The search concerns Ba2HfTiO6 (P4/mmm) and asks which biaxial strain in the (001) plane brings its density to 7.16 g/cm³, within 0.01 g/cm³. The answer is obtained from PBEsol calculations in GPAW. Calculations are available only at -0.75, 0, +0.75 and +1.5 %.

The first run, at 0 %, gives 7.32 g/cm³. The value obtained so far is too high. Since stretching a crystal usually lowers its density, the next setting is +1.5 %, which gives 7.16 g/cm³. This is within the tolerance of the target, and the search ends here.